The aim is to identify, among 11 crystals of 5 elements, a crystal with a Debye temperature of 357.0 K within 10.0 K, calculating the Debye temperature of one candidate after another with PET-OMat-S in UPET.

Earlier calculations have already provided the mean nearest-neighbour distance of every candidate, summarised in the table that follows.

```json
[
  {"candidate": "Sc2TaNbRu4Si4", "structure": "Pm", "mean nearest-neighbour distance (Å)": 2.533},
  {"candidate": "Y4Ti2MnCuO12", "structure": "P-1", "mean nearest-neighbour distance (Å)": 2.026},
  {"candidate": "ZrHfTi4V2Si8", "structure": "Cmmm", "mean nearest-neighbour distance (Å)": 2.586},
  {"candidate": "Al2Ga2SbAsP2", "structure": "P-4", "mean nearest-neighbour distance (Å)": 2.439},
  {"candidate": "ZnCuAgSiTe4", "structure": "I-4", "mean nearest-neighbour distance (Å)": 2.624},
  {"candidate": "Y2Sc2AlInN6", "structure": "Cm", "mean nearest-neighbour distance (Å)": 2.223},
  {"candidate": "Li2CuWMoO8", "structure": "P1", "mean nearest-neighbour distance (Å)": 1.888},
  {"candidate": "Sr2CaMgCu4Sb4", "structure": "C2/m", "mean nearest-neighbour distance (Å)": 2.791},
  {"candidate": "AlGa2Cd3As3Se3", "structure": "Cm", "mean nearest-neighbour distance (Å)": 2.528},
  {"candidate": "Al2GaCd3As3Se3", "structure": "Cm", "mean nearest-neighbour distance (Å)": 2.518},
  {"candidate": "Mg2TiMnPt2O8", "structure": "C2/m", "mean nearest-neighbour distance (Å)": 1.972}
]
```

Earlier results for crystals of 5 elements point to a tendency for the Debye temperature to be lower when the mean nearest-neighbour distance is larger, and the search makes use of this.

The search opens with Al2GaCd3As3Se3, for which the result is 256.4 K. Since the result lies below the target, the next candidate should have a smaller mean nearest-neighbour distance. The crystal Y2Sc2AlInN6, with 2.223 Å, gives 619.5 K. By a linear estimate from the last two results, the target corresponds to a mean nearest-neighbour distance near 2.436 Å. The closest remaining candidate is Al2Ga2SbAsP2 (2.439 Å), which yields 364.3 K. The result lies within the allowed deviation from the target, and this crystal ends the search.